Goal: find the pressure at which HfO2 (rutile) has a lattice parameter a of 4.817 Å within 0.005 Å, using WC calculations in Quantum ESPRESSO 7.5. Sampling is restricted to 0, 3, 6 and 12 GPa, with nothing in between.

The search begins at 12 GPa, with a result of 4.725 Å.

Next is 3 GPa, chosen because pressure usually shortens the lattice parameters and the value so far is too low. It gives 4.793 Å.

A straight line through the last two runs reaches the target at about -0.2 GPa. The nearest available setting, 0 GPa, gives 4.818 Å.

This falls within the tolerance, so the search for 4.817 Å ends with three runs.